Among 12 crystals that contain magnesium, we look for one that reaches a volume per atom of 14.7 Å³, within 0.6 Å³, calculating each candidate with SevenNet-0 in SevenNet. The known mean atomic mass of all candidates appears in the following table.

| candidate | structure | mean atomic mass (u) |
|---|---|---|
| Mg3In2SiO8 | Cm | 32.8 |
| MgCd2C3N6 | C2/m | 30.8 |
| Li2MgSnSe3S | Pc | 53.2 |
| Mg2Ge | P6_3/mmc | 40.4 |
| Mg5Sn2O7 | C2/m | 33.6 |
| CaMgO2 | Fd-3m | 24.1 |
| Mg4ZnO5 | Immm | 24.3 |
| MgFeGe | P-62m | 50.9 |
| MgZn3Cd2O6 | P31m | 45.1 |
| MgAlGaO4 | Cm | 26.4 |
| MgAu4Sn | F-43m | 155.1 |
| Mg3Hg2SeS4 | R3m | 68.1 |

To choose among the candidates, the search uses what earlier results show for crystals that contain magnesium, namely that a higher mean atomic mass mostly comes with a larger volume per atom. The first candidate, Li2MgSnSe3S, gives 25.5 Å³. Too high, so we pick a crystal with a lower mean atomic mass, namely CaMgO2 at 24.1 u. It yields 11.9 Å³. A linear estimate gives a mean atomic mass of about 30.1 u. MgCd2C3N6 comes nearest among the remaining candidates, with 30.8 u, and its result is 12.8 Å³. The result lies below the target. We therefore turn to MgZn3Cd2O6, whose mean atomic mass of 45.1 u is higher, and obtain 13.8 Å³. The last two points, on a straight line, place the target near a mean atomic mass of 58.0 u. We choose MgFeGe, whose mean atomic mass of 50.9 u comes closest, and obtain 15.0 Å³. So the search ends here, with the crystal it looks for.